The aim is to find, among 11 crystals with the zinc-blende structure, one whose bulk modulus is 40 GPa within 3 GPa. Candidates are done one at a time, with PET-OMat-S in UPET 0.3.1. Earlier calculations provide the mean nearest-neighbour distance of every candidate. The table shows them.

| candidate | mean nearest-neighbour distance (Å) |
|---|---|
| NiSe | 2.304 |
| BAs | 2.086 |
| NaI | 3.103 |
| CuBr | 2.469 |
| BeSe | 2.243 |
| TiN | 1.992 |
| CuCl | 2.340 |
| GaAs | 2.492 |
| ZnTe | 2.677 |
| AlAs | 2.483 |
| HgS | 2.597 |

The candidates are crystals with the zinc-blende structure. In earlier results for such crystals, a larger mean nearest-neighbour distance mostly went with a lower bulk modulus. This rule guides the search.

The search starts with AlAs, whose bulk modulus is 67 GPa. This is above the target. A candidate with a larger mean nearest-neighbour distance is needed, and ZnTe (2.677 Å) is chosen. It gives 41 GPa. This is the crystal that was sought. The search ends.